The task is to find, among 10 crystals of space group P6_3/mmc, one with a mean nearest-neighbour distance of 2.74 Å, within 0.02 Å. Candidates are calculated one by one with PBEsol in GPAW. Each candidate's mean atomic mass is already available. The table shows it:

```
candidate  mean atomic mass (u)
RbMgF3                    33.35
ZrNi2Sb                   82.59
RbO                       50.73
NaH                       12.00
CoIrGe                   107.93
CsNbCl3                   66.43
Ir3W                     190.12
CsVCl3                    58.04
Ti3SiC2                   32.62
RbZnBr3                   78.11
```

Among crystals of space group P6_3/mmc, those with a higher mean atomic mass mostly have a larger mean nearest-neighbour distance. We use this trend to choose the next candidate. We start with CsVCl3, which gives 2.66 Å. This is too low. The next candidate should have a higher mean atomic mass. RbZnBr3, at 78.11 u, gives 2.81 Å. The last two results, joined by a straight line, suggest a mean atomic mass of about 68.74 u. Next is CsNbCl3, whose mean atomic mass of 66.43 u comes nearest. It gives 2.73 Å. This crystal meets the target. No further candidates are needed.